Setting the band gap of AlGa2AsP2 (P3m1) by variation of pressure

The question is at which pressure the band gap of AlGa2AsP2 (P3m1) reaches 2.07 eV, within 0.01 eV. Calculations with G0W0@PBE in ABINIT are used to answer it. The structures used here are those obtained from a relaxation with PBEsol. The accessible settings are limited to 0, 2, 4 and 6 GPa, and the answer is therefore confined to these values.

The first run, at 6 GPa, gave 1.97 eV. Because the first run was made at the extreme setting and its result was too low, the search can proceed in one direction only. The run at 4 GPa followed and gave 2.00 eV. A straight line through the last two runs reaches the target at about -0.7 GPa. The nearest available setting, 0 GPa, gave 2.07 eV. This result falls within the accepted tolerance around the target of 2.07 eV. No further setting was tested.

For reference, all runs are collected in the following table in chronological order.

```
pressure (GPa)  band gap (eV)
6                        1.97
4                        2.00
0                        2.07
```